## Finding a suitable Debye temperature among crystals of space group Pmmm that contain germanium

We have 8 crystals of space group Pmmm that contain germanium and want one with a Debye temperature of 393.41 K, within 10.00 K. The Debye temperature is calculated for one candidate at a time, with PET-MAD-S 1.6 using UPET.

We begin with what is already known. Earlier calculations provide the mean nearest-neighbour distance for every candidate, and these values are collected here.

```
candidate  mean nearest-neighbour distance (Å)
CsGeI2Br                                  3.12
NbVSiGe                                   2.57
TiVGe2                                    2.59
Zr3GeO8                                   2.02
Ta2SiGe                                   2.59
W3GeO8                                    1.93
TaNbSiGe                                  2.61
CdGeB4                                    2.06
```

Since earlier results for crystals of space group Pmmm that contain germanium show that a larger mean nearest-neighbour distance mostly goes with a lower Debye temperature, we can use the mean nearest-neighbour distance to guide the choice. For the first candidate, CdGeB4, the Debye temperature is 422.23 K. Too high. NbVSiGe, with a larger mean nearest-neighbour distance of 2.57 Å, comes next. It yields 394.50 K. This crystal therefore meets the target, and the search stops after two runs.